Calculations with PET-OMat-S in UPET are used to identify which of 10 crystals of space group P-6m2 reaches a mean nearest-neighbour distance of 2.86 Å, within 0.02 Å, by taking the candidates one at a time. Below, the candidates are listed together with their mean atomic mass, which is already known.

| candidate | mean atomic mass (u) |
|---|---|
| Co3Ru | 69.5 |
| MnIn2FeO6 | 43.6 |
| InAu2Bi | 179.4 |
| Sc2CoSiAs4 | 59.6 |
| ZrHfMo2N4 | 64.7 |
| Nb3MoN4 | 53.8 |
| Ba2ScAsC | 81.3 |
| CdPb4S5 | 110.2 |
| Al3Ru | 45.5 |
| CoCu2Sn | 76.2 |

For crystals of space group P-6m2, earlier results suggest that the mean atomic mass and the mean nearest-neighbour distance tend to rise together: a higher mean atomic mass mostly comes with a larger mean nearest-neighbour distance. This guides the choice of candidates.

1. We start with Nb3MoN4, for which the calculation gives 2.22 Å.
2. Being below the target, the result points toward a higher mean atomic mass, so we calculate CdPb4S5 (110.2 u) and find 2.83 Å.
3. Because the last value is too low, the next candidate should have a higher mean atomic mass. InAu2Bi, at 179.4 u, is chosen and yields 2.86 Å.

With that, the search is over, since this crystal matches the target within the tolerance after three runs.